Finding a crystal of a chosen effective electron mass among crystals of three elements

Target: an effective electron mass of 0.207 mₑ, within 0.020 mₑ, among 9 crystals of three elements. Each candidate is calculated in turn with r2SCAN in VASP. The candidates and their minimum direct gap, taken from earlier calculations:

| candidate | structure | minimum direct gap (eV) |
|---|---|---|
| KHgS | C2/m | 1.4 |
| TiGe3O8 | P2/m | 1.8 |
| HfGeO4 | Amm2 | 5.1 |
| ZnGeAs2 | I-42d | 0.6 |
| LuBO3 | R-3c | 6.1 |
| Sc2AlN3 | P-3m1 | 2.3 |
| Ga3BAs4 | P-43m | 1.2 |
| NaGeI3 | R3m | 1.2 |
| Ga5As4P | R3m | 1.1 |

Among crystals of three elements, a larger minimum direct gap has mostly gone with a larger effective electron mass in earlier results. The choice is guided by this.

For ZnGeAs2, taken first, the effective electron mass is 0.041 mₑ.

The value lies below the target. A larger minimum direct gap is therefore sought, and Sc2AlN3, at 2.3 eV, gives 0.335 mₑ.

A linear estimate from the last two results places the target near a minimum direct gap of 1.6 eV. The closest remaining candidate, TiGe3O8 at 1.8 eV, gives 0.594 mₑ.

The rule of thumb fails for TiGe3O8: its result lies further from the target. The minimum direct gap therefore does not decide alone. More candidates follow. To bring the result down, Ga3BAs4 is calculated next, with a smaller minimum direct gap of 1.2 eV. It gives 0.219 mₑ.

This crystal is the one sought, and the search ends.